Among 11 crystals of two elements, one with a mean nearest-neighbour distance of 2.58 Å, within 0.04 Å, is sought. Candidates are calculated one at a time with TPSS in VASP. Known mean atomic mass of the candidates:

| candidate | mean atomic mass (u) |
|---|---|
| VN (wurtzite) | 32 |
| PbSe (rock salt) | 143 |
| Ge7Sn (Cm) | 78 |
| GaP (zinc blende) | 50 |
| NaBi2 (cubic Laves) | 147 |
| V3S2 (R32) | 43 |
| NiRu5 (P-6m2) | 94 |
| PrO (rock salt) | 78 |
| HfO2 (P4_2/nmc) | 70 |
| RuSb2 (Pnnm) | 115 |
| LaSe (rock salt) | 109 |

The choice is guided by earlier results for crystals of two elements: where the mean atomic mass is higher, the mean nearest-neighbour distance is mostly larger as well.

The first candidate is PrO, with a mean nearest-neighbour distance of 2.50 Å. The result is too low, so NiRu5 follows, with a higher mean atomic mass of 94 u. It yields 2.59 Å. This crystal meets the target 2.58 Å within the tolerance and ends the search after two runs.